To find the strain along [0001] under uniaxial stress at which the band gap of AlBN2 (R3m) comes to 3.069 eV, give or take 0.007 eV, I did a series of LDA runs in CP2K. I have -0.5, 0, +0.5 and +1 % to choose from when setting up runs, and nothing in between.

The first run, at -0.5 %, gives 3.157 eV. Since the starting setting was already an extreme one and the result was too high, I could only move in one direction. The next run, with 0 %, gives 3.123 eV.

Drawing a straight line through the last two results puts the target near +0.79 %. So next is +1 %, giving 3.051 eV. The runs at 0 % and +1 % bracket the target. At +0.5 %, which lies between them, the result is 3.088 eV. I stopped here without a setting that works. The neighbours +0.5 % and +1 % give results on either side of 3.069 eV, and neither falls within the tolerance. +1 % comes closest with 3.051 eV. Interpolating linearly between them gives about +0.76 %.